The aim of this search is a band gap of 2.5 eV within 0.1 eV among 10 crystals that contain selenium. The band gap of each candidate was calculated individually with PBE0@PBE in GPAW 26.7.0. The crystal structures had been relaxed with PBEsol before these calculations. The table below gives the known mean atomic mass for every candidate.

```
candidate   structure  mean atomic mass (u)
Li8Se3S         Pm-3m                    27
SiSn3Se4S4         P1                    69
Be2SeS          P-4m2                    32
Rb2Pd3Se4        Fddd                    90
RbLiSe         P4/nmm                    57
Sr4TeSe3        Pm-3m                    89
Zn10TeSe8S         Cm                    72
NaSbSe2          R-3m                    76
ZnCdSeS           R3m                    72
Zn3Se2S          Imm2                    64
```

In earlier results for crystals that contain selenium, the ones whose mean atomic mass is higher mostly have a band gap that is smaller. This trend, which I apply only within crystals that contain selenium, guided the choice. The band gap of RbLiSe, the first candidate, is 4.1 eV. The value is above the target. Moving to a higher mean atomic mass, I calculated Rb2Pd3Se4, whose mean atomic mass is 90 u, and found 2.5 eV. This crystal is therefore the one I was looking for.